For LiBiO3 (R-3c), we look for the biaxial strain in the (0001) plane that brings the volume per atom to 12.485 Å³, within 0.030 Å³. Each run uses MACE-MPA-0 in MACE. We can only run calculations at -2, -1, 0, +1 and +2 %, so those are the settings we have to work with.

The first run, at -1 %, gives 12.360 Å³.

Right now we are too low. Here the physics helps: stretching a crystal usually gives it more volume. That points us to 0 %, which gives 12.494 Å³.

We are within the tolerance now, so we can stop. In total it takes two runs.